The task was to set the biaxial strain in the (001) plane so that AlGaAg2S4 (I-4) had a mean nearest-neighbour distance of 2.3384 Å, within 0.0005 Å. Calculations with PBEsol in the unnamed code answered it. The available settings were 0, +0.8, +1.6 and +2.4 %. No others could be used.

The first run was at 0 %. It gave 2.3277 Å. We had a value that was too low. The physics was clear: stretching a crystal usually moves its atoms apart. So +1.6 % came next. Its result was 2.3349 Å.

We drew a straight line through the last two results. It hit the target near +2.38 %. We ran the closest setting, +2.4 %, and got 2.3385 Å. This lay within the tolerance of the target, so we stopped.